A screen of films that contain molybdenum for a chosen density of states near the Fermi level

Which of 11 films that contain molybdenum has a density of states near the Fermi level of 0.510 states/eV per atom, within 0.040 states/eV per atom? We calculate the density of states near the Fermi level one candidate at a time with PBE in CP2K. Here is the mean nearest-neighbour distance of each candidate, as found in earlier calculations.

```json
[
  {"candidate": "Nb2W4Mo3(001)", "crystal structure": "–", "film": "14 Å, Nb at the surface", "mean nearest-neighbour distance (Å)": 2.729},
  {"candidate": "W2Mo(001)", "crystal structure": "Fmmm", "film": "13.5 Å", "mean nearest-neighbour distance (Å)": 2.696},
  {"candidate": "Ni2Mo(001)", "crystal structure": "Immm", "film": "3.8 Å", "mean nearest-neighbour distance (Å)": 2.594},
  {"candidate": "MoGe2(001)", "crystal structure": "Pnma", "film": "8.5 Å", "mean nearest-neighbour distance (Å)": 2.604},
  {"candidate": "MoC(11-20)", "crystal structure": "WC type", "film": "7.3 Å", "mean nearest-neighbour distance (Å)": 2.123},
  {"candidate": "WMoO4(010)", "crystal structure": "Cmmm", "film": "7.0 Å", "mean nearest-neighbour distance (Å)": 1.945},
  {"candidate": "ReMo2(001)", "crystal structure": "Fmmm", "film": "19.9 Å", "mean nearest-neighbour distance (Å)": 2.685},
  {"candidate": "MoSiO4(100)", "crystal structure": "Cmmm", "film": "9.5 Å", "mean nearest-neighbour distance (Å)": 1.835},
  {"candidate": "TaNb2Mo(010)", "crystal structure": "–", "film": "9 Å, Ta at the surface", "mean nearest-neighbour distance (Å)": 2.778},
  {"candidate": "WMoSi4(100)", "crystal structure": "–", "film": "8 Å, Si at the surface", "mean nearest-neighbour distance (Å)": 2.544},
  {"candidate": "CoMo(101)", "crystal structure": "–", "film": "8 Å, Co at the surface", "mean nearest-neighbour distance (Å)": 2.545}
]
```

Among films that contain molybdenum, a larger mean nearest-neighbour distance has mostly gone with a higher density of states near the Fermi level in earlier results, which helps us decide what to try.

The search begins with MoSiO4(100), which gives 0.214 states/eV per atom.

Since the result is below the target, we pick a crystal with a larger mean nearest-neighbour distance, namely WMoO4(010) (1.945 Å). It gives 0.414 states/eV per atom.

The value falls short, so we look for a larger mean nearest-neighbour distance. MoC(11-20) has 2.123 Å and gives 0.461 states/eV per atom.

With the result below the target, the next choice is WMoSi4(100), which has a larger mean nearest-neighbour distance of 2.544 Å. Its result is 0.515 states/eV per atom.

That lies close enough to 0.510 states/eV per atom, so this is the crystal the search was meant to find.